Ga2In2SbAs2P (Pmm2): uniaxial stress against strain along [001] under uniaxial stress

Task: find the strain along [001] under uniaxial stress at which the uniaxial stress of Ga2In2SbAs2P (Pmm2) reaches -0.853 GPa, within 0.080 GPa. Calculations with PET-OMat-S in UPET. Runs are available only at -1.6, -0.8, +0.8 and +1.6 %.

Initial setting +0.8 %, result 0.409 GPa. Value so far is too high. Since more stretching needs more tensile stress, the next setting is -1.6 %, which gives -0.805 GPa. The result is close enough to -0.853 GPa. Search ends.